This section searches 11 crystals of space group C2/m for a volume per atom of 23.0 Å³ within 0.7 Å³. Each candidate is calculated in turn with PET-OMat-S in UPET 0.3.1.

For all candidates, the mean atomic mass is known in advance, as the following table shows.

| candidate | mean atomic mass (u) |
|---|---|
| ZrHfMo4N6 | 61.5 |
| ZnFeB8 | 20.8 |
| NiSnBi2O8 | 60.3 |
| Hf3TiNb2N6 | 71.1 |
| Ge4Sn3Te7 | 110.0 |
| Sc4InN5 | 36.5 |
| Ga2SbAs | 84.0 |
| Nb2VN3 | 46.5 |
| Co3PtSi8 | 49.7 |
| VO2 | 27.6 |
| TaPb2BiO6 | 90.0 |

Earlier results establish a rule that holds for crystals of space group C2/m: the mean atomic mass and the volume per atom mostly rise together. This rule steers the search. The search starts at ZnFeB8, whose volume per atom is 8.2 Å³. The value falls short of the target, so we move to Ga2SbAs, whose mean atomic mass of 84.0 u is higher. It gives 27.3 Å³. Drawing a straight line through the two latest results, we expect the target at a mean atomic mass of about 69.8 u. We take Hf3TiNb2N6, at 71.1 u the closest left, and obtain 11.2 Å³. None of the untried candidates has a mean atomic mass between 71.1 u and 84.0 u, the range in which the results so far and the search rule place the wanted crystal. The search therefore ends after three runs without finding it. The closest value belongs to Ga2SbAs, at 27.3 Å³.